We seek the strain along [100] under uniaxial stress for which the calculated transverse strain of Cr2Al (I4/mmm) equals −0.533 % within 0.050 %. All runs use r2SCAN in the unnamed plane-wave code. The admissible settings are -2, -1, +1 and +2 %, and no values between them are computed.

A first calculation at +1 % gives −0.267 %. So far the value is too high. It is known that a crystal that is stretched in one direction usually shrinks across it. The search therefore moves to +2 %, with the result −0.540 %. The result lies within the tolerance of the target value, and the search stops after two runs. By interpolation, −0.533 % itself corresponds to about +1.97 %.